Calculations with AM05 in VASP are used to find the strain along [110] under uniaxial stress at which the band gap of Ba2SnO4 (I4/mmm) is 2.820 eV, within 0.007 eV. All values refer to crystal structures that had been relaxed with r2SCAN in an earlier step. The set of settings at which runs are possible is limited to -1, 0, +1 and +2 %.

Starting at 0 %, the calculation returns 2.805 eV. The first result lies below the target, but the direction in which to proceed cannot be inferred from one run. At −1 %, the value is 2.838 eV. The search ends without a suitable setting. Although 2.820 eV lies between the results for the adjacent settings −1 % and 0 %, both fall outside the tolerance. The nearer result is that for 0 %, 2.805 eV, and a straight line between the two reaches the target at about −0.5 %.